Among 10 crystals of three elements, we look for one with a minimum direct gap of 0.6 eV, to within 0.1 eV. Each candidate is calculated in turn, with HSE06+D3(BJ) in VASP. The structures used here had already been relaxed with PBE. The table below gives the mean atomic mass of each candidate, which is known beforehand.

| candidate | mean atomic mass (u) |
|---|---|
| MgZn2N2 (P-3m1) | 37 |
| ZnCd2S3 (P3m1) | 64 |
| Al2Ga3N5 (I-4m2) | 33 |
| Zn6Se5S (P3m1) | 68 |
| GaInP2 (P-4m2) | 62 |
| Al3GaS6 (R3) | 34 |
| Si2SnC3 (P3m1) | 35 |
| In5As2P3 (R3m) | 82 |
| CaZn2N2 (P-3m1) | 40 |
| AlIn5As6 (P3m1) | 88 |

Earlier results for crystals of three elements show that those with a higher mean atomic mass mostly have a smaller minimum direct gap. We use this to guide the choice. Our first calculation, for GaInP2, gives 1.6 eV. The value is too high. Going to a higher mean atomic mass, the next candidate is In5As2P3 at 82 u, giving 0.6 eV. Close enough to 0.6 eV. This crystal is the one we were after.